**GeSb2Te4 (single layer): biaxial strain in its plane required for a given band gap**

This search determined the biaxial strain in its plane at which the band gap of GeSb2Te4 (single layer) equalled 0.156 eV within 0.010 eV, using LDA in FLEUR. Before these calculations, all structures had been relaxed using PBE. At no setting other than -2, -1, 0 and +1 % was a run possible.

The run at 0 % came first and gave 0.252 eV.

The value lay above the target. Since a single run gave no direction, a second was made at +1 %, giving 0.162 eV. This lay within the tolerance, and no further settings were tried.